**Searching crystals that contain silicon for a crystal with a given maximum zone-centre phonon frequency without LO shift**

The search covers 8 crystals that contain silicon and stops at one whose maximum zone-centre phonon frequency without LO shift is 406.07 cm⁻¹, within 20.00 cm⁻¹. Calculations use PET-MAD-S 1.6 in UPET, one candidate per run. Earlier calculations give the mean nearest-neighbour distance of each candidate, listed below.

```
candidate  structure  mean nearest-neighbour distance (Å)
Ti2TaVSi8       C222                                 2.50
TiSiO4         F-43m                                 1.65
Si3Ge3N8          C2                                 1.76
SiGe5P8           Pm                                 2.30
MoSiC2           R3m                                 1.92
Hf3Pt4Si          Pm                                 2.58
ZrSiC2        Pmc2_1                                 1.96
BaSi2      CdI2 type                                 2.73
```

The choice of candidate follows a trend from earlier results for crystals that contain silicon: where the mean nearest-neighbour distance is larger, the maximum zone-centre phonon frequency without LO shift is mostly lower.

The first candidate is TiSiO4, with a maximum zone-centre phonon frequency without LO shift of 1054.60 cm⁻¹.

Since the value is above the target, a crystal with a larger mean nearest-neighbour distance is chosen next. This is BaSi2, at 2.73 Å, and it gives 415.25 cm⁻¹.

The result is close enough to the target, and the search stops at this crystal.